Finding the biaxial strain in the (001) plane that gives Ba2ScNbO6 (P4/mmm) the wanted volume per atom

This memo records a search for the biaxial strain in the (001) plane at which Ba2ScNbO6 (P4/mmm) reaches a volume per atom of 14.27 Å³, give or take 0.03 Å³. All runs use MACE-MPA-0 in MACE. Runs are available only at -1.6, -0.8, 0, +0.8 and +1.6 %.

The first run, at 0 %, gives 14.57 Å³. The value so far is too high. Since stretching a crystal usually gives it more volume, I moved to -1.6 %, which gave 14.27 Å³. That is within tolerance, so I stopped there.